CaS (rock salt): biaxial strain in the (001) plane required for a target density

The density of CaS (rock salt) is to be brought to 2.616 g/cm³ (tolerance 0.007 g/cm³) by varying the biaxial strain in the (001) plane. Each run uses optB88-vdW in VASP. The calculations can be done at -1.5, -0.75, 0, +0.75 and +1.5 % and at no other settings.

Run 1, at -0.75 %, gives 2.646 g/cm³. Current value: too high. Since stretching a crystal usually lowers its density, the next setting is 0 %. Result: 2.613 g/cm³. Search complete after two runs: 0 %, with 2.613 g/cm³.